The target is an elastic constant C13 of 157.0 GPa, within 7.0 GPa. The candidates are 16 crystals that contain molybdenum. One candidate at a time is calculated with PET-OMAD-S in UPET 0.3.1.

Each candidate has a volume per atom from earlier calculations. These values are collected in the table.

| candidate | structure | volume per atom (Å³) |
|---|---|---|
| MoC | WC type | 10.166 |
| ZrTiMoN3 | I4mm | 10.398 |
| Ta2MoN3 | P-6m2 | 10.387 |
| TiMoN2 | R3m | 11.731 |
| Ti2MoN3 | P-3m1 | 9.463 |
| MoTeO6 | P4/mmm | 14.290 |
| TaWMoP3 | P3m1 | 14.558 |
| TiMoN2 | R-3m | 9.558 |
| Nb2Mo | CdI2 type | 16.712 |
| HfMo2N3 | P-3m1 | 10.365 |
| Ta5W4Mo | P4/mmm | 16.480 |
| W3MoSi5Ge3 | P4mm | 13.925 |
| MoB | I4_1/amd | 10.162 |
| W4MoN5 | P-6m2 | 10.064 |
| WMo3 | P4/mmm | 15.422 |
| WMoSi4 | P4/mmm | 13.327 |

Earlier results for crystals that contain molybdenum show a trend. Those with a larger volume per atom mostly have a lower elastic constant C13. This guides the choice of candidate.

For WMo3, the first candidate, the elastic constant C13 is 186.4 GPa. This is above the target. The next candidate should have a larger volume per atom. The choice is Ta5W4Mo (16.480 Å³), which gives 188.3 GPa. The step to Ta5W4Mo went the wrong way. The rule of thumb does not always hold. The volume per atom is one factor among others. Since the result is above the target, a crystal with a larger volume per atom comes next. Nb2Mo, at 16.712 Å³, gives 159.0 GPa. This crystal is the one that was looked for.